## Which pressure gives Sc (hcp) the wanted lattice parameter a

The aim is to find the pressure at which the lattice parameter a of Sc (hcp) comes to 3.3342 Å, within 0.0040 Å, using r2SCAN calculations in VASP 6.6.1. Calculations can be carried out only at the following settings: 0, 1.5, 3 and 4.5 GPa.

The first run, at 1.5 GPa, gives 3.3052 Å. So far the result is too low, and pressure usually shortens the lattice parameters. This points to 0 GPa as the next setting, which yields 3.3323 Å. The search is complete, since this value is within the tolerance.